## Finding the biaxial strain in the (001) plane that gives HfTiB2 (P2_1/m) the wanted density

We look for the biaxial strain in the (001) plane at which HfTiB2 (P2_1/m) has a density of 8.95 g/cm³, within 0.01 g/cm³, and run LDA calculations in SIESTA to find it. We pick the answer from -1, -0.5, 0, +0.5 and +1 %, because those are the only settings we can run.

At 0 %, the first calculation yields 9.08 g/cm³.

With the value too high, we turn to +1 %, because stretching a crystal usually lowers its density. This run gives 8.95 g/cm³.

This meets the target of 8.95 g/cm³ within the tolerance, which ends the search after two runs.